Searching films with (10-10) faces for a target surface energy

Among 10 films with (10-10) faces, we search for one with a surface energy of 0.5 J/m² within 0.1 J/m². Candidates are computed one by one using r2SCAN in VASP. Previously calculated values of the mean nearest-neighbour distance for all candidates are collected in the table that follows.

| candidate | crystal structure | film | mean nearest-neighbour distance (Å) |
|---|---|---|---|
| GaSb(10-10) | wurtzite | 7.5 Å | 2.6149 |
| YMgTl(10-10) | P-62m | 19.4 Å | 3.0104 |
| MgTe(10-10) | wurtzite | 4.0 Å | 2.7155 |
| AlP(10-10) | NiAs type | 15.5 Å | 2.4852 |
| HfTiN2(10-10) | P-3m1 | 6.2 Å | 2.0345 |
| RhB(10-10) | NiAs type | 8.7 Å | 2.0860 |
| MgPb3S4(10-10) | R-3m | 5.8 Å | 2.5854 |
| PdIr5(10-10) | P-3m1 | 4.7 Å | 2.5798 |
| TaW6(10-10) | R-3 | 3.4 Å | 2.5288 |
| Pt2Si(10-10) | P-62m | 5.6 Å | 2.3704 |

Guided by earlier results for films with (10-10) faces, in which a larger mean nearest-neighbour distance mostly accompanies a lower surface energy, the search picks candidates accordingly.

The first candidate, PdIr5(10-10), gives a surface energy of 2.8 J/m². Since the value is too high, MgTe(10-10) is tried next, having a larger mean nearest-neighbour distance of 2.7155 Å. It yields 0.3 J/m². A straight line through the last two results puts the target at a mean nearest-neighbour distance of about 2.7046 Å. Closest among those left is GaSb(10-10) (2.6149 Å), which gives 0.5 J/m². This identifies the crystal sought, which concludes the search.